The lattice parameter a is to be 8.163 Å, within 0.020 Å, for one of 13 crystals of space group Fm-3m that contain oxygen. Candidates are calculated singly with PET-OMat-S, using UPET.

The mean atomic mass, already known for each candidate, is listed below.

| candidate | mean atomic mass (u) |
|---|---|
| Ba2VSbO6 | 54.3 |
| Sr2AlSbO6 | 42.0 |
| NaLaZr2O6 | 44.0 |
| Sr2FeBiO6 | 53.6 |
| BaCaMn2O6 | 38.3 |
| Ba2HgTeO6 | 69.9 |
| CoGe2TeO6 | 42.8 |
| Sr2MnWO6 | 51.0 |
| Ba2ZnOsO6 | 62.6 |
| Ba2HfTiO6 | 59.7 |
| La2MnNiO6 | 48.7 |
| Sr2CrReO6 | 50.9 |
| RbLiTa2O6 | 55.0 |

In earlier results for crystals of space group Fm-3m that contain oxygen, the mean atomic mass and lattice parameter a mostly rise together, a higher mean atomic mass going with a larger lattice parameter a. This shapes the choice. Candidate 1 is Sr2FeBiO6, with a lattice parameter a of 8.221 Å. Too high. We therefore take Sr2MnWO6, whose mean atomic mass is lower (51.0 u), and obtain 8.158 Å. This crystal therefore meets the requirement, which ends the search.